**Screening crystals that contain antimony for a target shear modulus**

One of 14 crystals that contain antimony is wanted with a shear modulus of 43.1 GPa, within 1.0 GPa. Candidates are calculated one at a time with PET-OMat-S+D3(BJ), using UPET.

For every candidate, the mean nearest-neighbour distance is known from previous calculations, as the following table shows.

```
candidate              mean nearest-neighbour distance (Å)
GaInSb2 (Pmc2_1)                                    2.7004
In7Sb3As3P (P1)                                     2.6588
MgAlSbTe (R3m)                                      2.6915
Sb4Te5Se (R-3m)                                     3.0148
Bi2Sb4Te7Se2 (C2/m)                                 3.0013
In4Sb2AsP (P-42m)                                   2.6637
BiSb3Te3Se3 (Pm)                                    2.9287
BiSbTe3 (Cm)                                        3.0419
CsHgSb (P6_3/mmc)                                   3.2350
TaFeSb (half-Heusler)                               2.5519
VRuSb (half-Heusler)                                2.5881
BiSbSe2S (Cm)                                       2.7698
Ga4In3Sb7 (R3m)                                     2.6936
BiSb3Te4Se2 (Cm)                                    2.9810
```

In earlier calculations on crystals that contain antimony, a larger mean nearest-neighbour distance has mostly been accompanied by a lower shear modulus, which gives the search a sensible direction.

The first candidate is CsHgSb, and its shear modulus comes out at 12.8 GPa. Being too low, the result points towards a smaller mean nearest-neighbour distance, so BiSb3Te3Se3 is tried next. Its mean nearest-neighbour distance is 2.9287 Å, and it yields 19.5 GPa. Since the value is below the target, the search moves to a crystal with a smaller mean nearest-neighbour distance, namely MgAlSbTe (2.6915 Å), which gives 18.1 GPa. The result for MgAlSbTe does not follow the rule of thumb and ends up further from the target. Clearly the mean nearest-neighbour distance is not everything, and the search proceeds. Being too low, the result points towards a smaller mean nearest-neighbour distance, so TaFeSb is tried next. Its mean nearest-neighbour distance is 2.5519 Å, and it yields 89.2 GPa. A linear estimate places the target at a mean nearest-neighbour distance of around 2.6424 Å, so the next candidate is In7Sb3As3P, whose mean nearest-neighbour distance is 2.6588 Å. It gives 22.9 GPa. The result falls short, which calls for a crystal with a smaller mean nearest-neighbour distance. The choice falls on VRuSb, at 2.5881 Å, and the calculation gives 43.2 GPa. The result sits close enough to the target to settle the matter, and the search ends with this crystal after six runs.